Finding the biaxial strain in the (001) plane that gives HfTi2NbSi4 (Pmmm) the wanted density

For HfTi2NbSi4 (Pmmm), we search for the biaxial strain in the (001) plane that gives a density of 6.35 g/cm³ within 0.02 g/cm³, calculating each setting with r2SCAN in the unnamed plane-wave code. Keep in mind that calculations are available only at -2.4, -1.2, 0, +1.2 and +2.4 %, so the answer has to be one of these settings.

The calculation at +2.4 % comes out at 6.24 g/cm³. So far the result is too low. Recall that stretching a crystal usually lowers its density. Following that, we try 0 % next and obtain 6.40 g/cm³.

Drawing a straight line through the last two results, we expect the target at about +0.8 %. The nearest setting we can use is +1.2 %, and it gives 6.32 g/cm³. Between 0 % and +1.2 % there is no further setting to try, and neither of them is within the tolerance of the target, which lies between their results. The best we can report is +1.2 %, giving 6.32 g/cm³. If we draw a straight line between the two results, it crosses 6.35 g/cm³ near +0.8 %.